Task: pick out, from 12 point defects in crystals that contain antimony, one with a defect formation energy of 1.807 eV (within 0.080 eV). The defect formation energy comes from MACE-MPA-0 runs in MACE, one crystal per run.

Below is the maximum shift of a host atom for each candidate. These values come from earlier calculations.

| candidate | crystal structure | defect | max. shift of a host atom (Å) |
|---|---|---|---|
| SrZn2Sb2 | P-3m1 | H interstitial, cell of 31 atoms | 0.700 |
| In3Bi2Sb | P3m1 | Bi-on-Sb antisite, cell of 24 atoms | 0.075 |
| Ga4SbAsP2 | R3m | Ga vacancy (next to 3 P and 1 Sb), cell of 31 atoms | 0.452 |
| Ga2SbP | R3m | Ga vacancy (next to 3 P and 1 Sb), cell of 31 atoms | 2.198 |
| AlGa4Sb5 | R3m | Al-on-Ga antisite (site 4 of 4), cell of 30 atoms | 0.005 |
| Ga3In4Sb3As4 | Cm | Ga vacancy (site 2 of 3), cell of 27 atoms | 0.456 |
| Ga4Sb2AsP | P3m1 | Ga-on-P antisite, cell of 32 atoms | 0.060 |
| Ga2InSbP2 | P3m1 | P vacancy (next to 4 Ga), cell of 23 atoms | 0.500 |
| LaSb | rock salt | H interstitial, cell of 33 atoms | 0.181 |
| GeSb2Te4 | – | Te vacancy (next to 3 Ge and 3 Sb), sheet, cell of 27 atoms | 0.597 |
| LaCeSb2Te2 | P4mm | La-on-Ce antisite, cell of 24 atoms | 0.053 |
| Al2Ga3InSb6 | P3m1 | Ga vacancy (site 2 of 3), cell of 35 atoms | 0.354 |

For point defects in crystals that contain antimony, earlier results link maximum shift of a host atom and defect formation energy. Where the maximum shift of a host atom is larger, the defect formation energy is mostly higher too. That steers the search.

1. Our first choice is the Al-on-Ga antisite in AlGa4Sb5. The calculation gives −0.033 eV.
2. Too low. The next candidate should have a larger maximum shift of a host atom. We take the H interstitial in SrZn2Sb2 (0.700 Å), which gives 0.843 eV.
3. That is too low. So we pick a crystal with a larger maximum shift of a host atom: the Ga vacancy in Ga2SbP, whose maximum shift of a host atom is 2.198 Å. It gives 1.755 eV.

So this crystal is the one sought. We stop here.